The question is at which biaxial strain in the (0001) plane the band gap of SiGe (P3m1) reaches 0.77 eV, within 0.01 eV. This can be answered with calculations using G0W0@PBEsol in VASP. All structures used here come from an earlier relaxation with PBEsol. Only the following settings can be run: -0.75, 0, +0.75 and +1.5 %.

A first run at 0 % comes out at 0.88 eV. Too high so far. To see which way the value moves, a second run at +0.75 % is needed, and it gives 0.83 eV. A straight line through the last two runs reaches the target at about +1.65 %. The nearest available setting is +1.5 %, which gives 0.77 eV. That falls within the tolerance around the target, which ends the search.